The task is to find the strain along [001] under uniaxial stress at which AlGa2N3 (Immm) has a uniaxial stress of 4.33 GPa, to within 0.40 GPa. The calculations use PBEsol in Quantum ESPRESSO 7.5. Only the following settings are available for runs: -1, -0.5, +0.5 and +1 %.

The first run, at +0.5 %, gives 2.10 GPa. Because more stretching needs more tensile stress, a result that is too low points toward +1 %. Running at +1 %, we obtain 4.12 GPa. That is within the tolerance, and the search is complete.